## Finding the right biaxial strain in the (001) plane for a chosen density in Nb3VO8 (Cmmm)

The goal is a density of 5.589 g/cm³ for Nb3VO8 (Cmmm), give or take 0.010 g/cm³. The question is what biaxial strain in the (001) plane gets there. We use PBE calculations in VASP 6.6.1 to find out. Runs were possible at a fixed set of settings only. These were -3, -2, -1 and 0 %.

The search begins at 0 %, with a result of 5.450 g/cm³.

The current value is too low. Here the physics helps, since stretching a crystal usually lowers its density. The next setting is therefore -1 %. It gives 5.506 g/cm³.

We keep going the same way, to -2 %. That gives 5.557 g/cm³.

Fitting a straight line to the last two runs gives about -2.6 %. So the next run is at -3 %. It gives 5.607 g/cm³.

The best the search can offer is -3 %, with 5.607 g/cm³. It is not within the tolerance. The target of 5.589 g/cm³ lies between the results for the neighbouring settings -3 % and -2 %. On a straight line between those results, it would be reached at about -2.6 %.

The following table gathers the runs described above, in the order they were done.

| strain (%) | density (g/cm³) |
|---|---|
| 0 | 5.450 |
| -1 | 5.506 |
| -2 | 5.557 |
| -3 | 5.607 |